This entry records a search over strain along [110] under uniaxial stress for Si (diamond). The target is a uniaxial stress of −2.36 GPa, within 0.20 GPa, and each run is a revPBE calculation in Quantum ESPRESSO 7.5. The available runs cover -1.5, -0.75, +0.75 and +1.5 % and nothing in between.

The run at +1.5 % comes out at 2.29 GPa. At this point the value was too high, and it is known that more stretching needs more tensile stress. Following that, I tried +0.75 %, which gave 1.17 GPa. By a linear estimate from the last two runs, the target lies near −1.61 %. I run the closest available setting, −1.5 %, and get −2.44 GPa. That is close enough, so no further runs were needed.